At which pressure does the lattice parameter c of In2PI (R3m) come to 25.96 Å, within 0.05 Å? Calculations with PBE+D3(BJ) in VASP answer this. Runs are available only at the following settings: 0, 0.5, 1 and 2 GPa.

A first calculation at 1 GPa returns 25.82 Å.

The current value is too low. Since pressure usually shortens the lattice parameters, the next run uses 0.5 GPa. It gives 26.07 Å.

The results for the adjacent settings 0.5 GPa and 1 GPa enclose 25.96 Å, yet each lies outside the tolerance. The closest result belongs to 0.5 GPa and amounts to 26.07 Å. Joining the two results by a straight line gives an estimate of about 0.72 GPa for the target.